At which strain along [1-100] under uniaxial stress does the volume per atom of Co5Pd (R32) reach 11.73 Å³, within 0.01 Å³? I answered this with SevenNet-0 calculations in SevenNet. I have -3, -2, -1 and 0 % to choose from when setting up runs, and nothing in between.

At 0 % the result is 11.78 Å³. The result so far is too high. Since stretching a crystal usually gives it more volume, I moved to -1 %, which gives 11.76 Å³. I kept going the same way, to -2 %, and got 11.73 Å³. That is close enough to 11.73 Å³, so I ended the search here.